Screening crystals that contain germanium for a chosen density

The search covers 9 crystals that contain germanium, looking for a density of 4.851 g/cm³ within 0.200 g/cm³, and each candidate is calculated individually with r2SCAN in the unnamed plane-wave code. The table below gives the mean atomic mass of each candidate, which is already available.

```
candidate   structure  mean atomic mass (u)
Si3GeSn2           Cm                 65.72
TaSiGe           I4mm                 93.89
TiVSi2Ge2          P2                 50.04
HfTi2GeO8        Pmm2                 39.57
Si3GeO8          C2/m                 23.74
GeBi2Te2S2      I-4m2                115.70
Cu2GeTeS2        Imm2                 65.24
TiTaGe         I4/mmm                100.48
K2Au2GeSe4       Fddd                 95.63
```

Earlier results for crystals that contain germanium show that those with a higher mean atomic mass mostly have a higher density, which helps guide the choice of the next candidate. Cu2GeTeS2 was calculated first and gives a density of 5.193 g/cm³. As the result lies above the target, the search continues with TiVSi2Ge2, where the mean atomic mass is lower at 50.04 u, and obtains 5.872 g/cm³. The result for TiVSi2Ge2 moved away from the target, against the rule of thumb, so the mean atomic mass is evidently not all that matters. The search continues regardless. Being too high, this calls for a candidate with a mean atomic mass that is lower. HfTi2GeO8, at 39.57 u, gives 5.791 g/cm³. Being too high, this calls for a candidate with a mean atomic mass that is lower. Si3GeO8, at 23.74 u, gives 4.835 g/cm³. This is the one we were after, which ends the search after four runs.